# Locating the biaxial strain in the (11-20) plane that yields the required in-plane stress in Ti2SiGe (P-6m2)

Runs with PBEsol in GPAW 26.7.0 are used to determine the biaxial strain in the (11-20) plane at which Ti2SiGe (P-6m2) has an in-plane stress of 1.1 GPa, within 0.2 GPa. Runs can be carried out at -2, -1, +1 and +2 %, and nowhere in between.

The first run, at +2 %, gives 2.4 GPa.

At this stage the result is too high. It is known that more stretching needs more tensile stress, so the search moved to -1 %, which gave -1.2 GPa.

On a linear estimate from the two latest runs, the target lies near +0.9 %. The nearest setting is +1 %, giving 1.0 GPa.

This meets the target within the tolerance, so the search is complete after three runs.